We calculate the lattice parameter a of Pb5Te4S (I4/mmm) with PBE in CP2K 2026.2 at several values of the pressure, and stop when it reaches 4.585 Å within 0.004 Å. We restrict the search to 0, 0.5, 1, 1.5 and 2 GPa, since the setup allows runs at these settings only.

At 0 GPa, the first calculation yields 4.596 Å. The current value is too high, and pressure usually shortens the lattice parameters. The next run therefore uses 0.5 GPa and returns 4.578 Å. The results for the neighbouring settings 0 GPa and 0.5 GPa straddle 4.585 Å, and neither is close enough. The search settles on 0.5 GPa, the closer of the two, with 4.578 Å. A linear fit between them reaches the target at about 0.31 GPa.